### Picking a crystal with a set minimum direct gap from crystals that contain fluorine

The question is which of 11 crystals that contain fluorine has a minimum direct gap of 1.70 eV, within 0.20 eV. The minimum direct gap is calculated with HSE06@PBE in GPAW, one candidate at a time. All calculations start from structures already relaxed with PBEsol. Each candidate's mean atomic mass is already available and listed here.

| candidate | structure | mean atomic mass (u) |
|---|---|---|
| Pb2OF5 | C2/m | 65.7 |
| RbLiF2 | C2/c | 32.6 |
| CsSb4F13 | I-4 | 48.2 |
| Ag2PtF6 | P-3m1 | 58.3 |
| SrCdAsF | P4/nmm | 73.5 |
| MgAgF3 | cubic perovskite | 37.8 |
| HfNF | half-Heusler | 70.5 |
| Be3CdF8 | C2/m | 24.3 |
| RbKZn2F6 | P4/mmm | 36.9 |
| CsRbF2 | P4/mmm | 64.1 |
| BaCaF4 | R-3m | 42.2 |

Going by earlier results for crystals that contain fluorine, those with a higher mean atomic mass mostly have a smaller minimum direct gap. This guides which one to try.

1. I began with CsRbF2 and got a minimum direct gap of 7.34 eV.
2. That is too high, so a crystal with a higher mean atomic mass comes next: SrCdAsF, whose mean atomic mass is 73.5 u. It gives 1.73 eV.

This crystal matches 1.70 eV within tolerance, which ends the search.